The lattice parameter a of LaScO3 (Pnma) is to be brought to 5.754 Å, within 0.005 Å. The required share of La replaced by Y is found by runs with SevenNet-0, done in SevenNet. No settings other than 0, 25, 50, 75 and 100 % can be used for the runs.

The first run is made at 25 %. It gives 5.836 Å. The value is too high. Which way to go cannot be told from one run. A second run at 50 % gives 5.816 Å. The last change helped, but not enough. So the search goes further, to 75 %. There, 5.787 Å is found. The target is approached but not reached. A run further on, at 100 %, gives 5.757 Å. The result is close enough to 5.754 Å, and the search is complete.